Screening crystals of space group R3m by minimum direct gap

Which of 13 crystals of space group R3m had a minimum direct gap of 0.749 eV, within 0.100 eV? We calculated one candidate after another with revTPSS in VASP.

Each candidate's volume per atom, taken from earlier calculations, is given in the table.

```
candidate   volume per atom (Å³)
Sc3AlInN5                   11.2
Si11Ge3                     20.7
BaSrBrN                     27.1
SrCaTeS                     29.8
ZrSnPb2O6                   14.4
CdPb4Te4Se                  31.6
ZnHgS2                      22.6
GeTe                        26.8
Al2O3                        9.2
Al5As4P                     22.5
AlBiO3                      11.1
SiC                         10.3
GaAlSb2                     29.1
```

Earlier results for crystals of space group R3m showed that those with a larger volume per atom mostly had a smaller minimum direct gap, and this guided the choice.

1. For the first candidate, AlBiO3, the minimum direct gap came out as 2.779 eV.
2. To bring the value down, we picked GeTe, with a larger volume per atom of 26.8 Å³, and obtained 0.663 eV.

It met the target of 0.749 eV, so no further crystals were examined.